For BaSnO3 (R-3), the question was which pressure would bring the lattice parameter c to 17.38 Å, within 0.08 Å. Runs with PET-OMat-S in UPET were made to settle it. Runs could be carried out only at 0, 5, 10 and 20 GPa, so the search was restricted to these settings.

Starting at 10 GPa, we found 16.38 Å.

The result so far was too low. Since pressure usually shortens the lattice parameters, the next run used 5 GPa, which gave 16.90 Å.

Treating the last two results as lying on a straight line gave an estimate of about 0.4 GPa, so the next run was made at 0 GPa, yielding 17.44 Å.

This fell within the tolerance, so the search was complete after three runs.